Which pressure gives H3SeC4 (P2_1/c) the wanted lattice parameter c

The question is at which pressure the lattice parameter c of H3SeC4 (P2_1/c) reaches 7.11 Å, within 0.04 Å. I answered it with HSE06+D3(BJ) calculations in the unnamed plane-wave code. Runs are possible only at 0, 1.5, 3 and 6 GPa.

The first setting is 0 GPa. The result is 7.83 Å.

The value so far is too high. Since pressure usually shortens the lattice parameters, the next run was 1.5 GPa, which gave 7.50 Å.

A straight line through the last two runs reaches the target at about 3.3 GPa. The nearest available setting is 3 GPa, which gives 7.31 Å.

From a straight line through the last two points, the target falls at about 4.6 GPa. At 6 GPa, the nearest setting, the result is 7.08 Å.

This meets the target of 7.11 Å within the tolerance, and the search stops after four runs.